# Minimum direct gap of SiC (Imm2) as a function of strain along [010] under uniaxial stress

We want the strain along [010] under uniaxial stress that brings the minimum direct gap of SiC (Imm2) to 1.638 eV. A deviation of up to 0.008 eV is accepted. The runs use PBE, in VASP 6.6.1. The available settings are -1.5, -0.75, 0, +0.75 and +1.5 %. No others can be run.

A first calculation at +1.5 % gives 1.530 eV. Starting at an extreme setting gave a value that was too low. Only one direction is now open. The next run uses +0.75 % and returns 1.576 eV. From the last two runs, a linear estimate gives roughly -0.26 %. The closest setting we can use is 0 %. There the value is 1.614 eV. A straight line through the last two runs reaches the target at about -0.47 %. The nearest setting available is -0.75 %. It gives 1.653 eV. Here no setting is good enough. The target, 1.638 eV, lies between the results for -0.75 % and 0 %, which are neighbours. Both are outside the tolerance. Of the two, -0.75 % comes closest with 1.653 eV. Interpolating linearly, the target would be reached at about -0.46 %.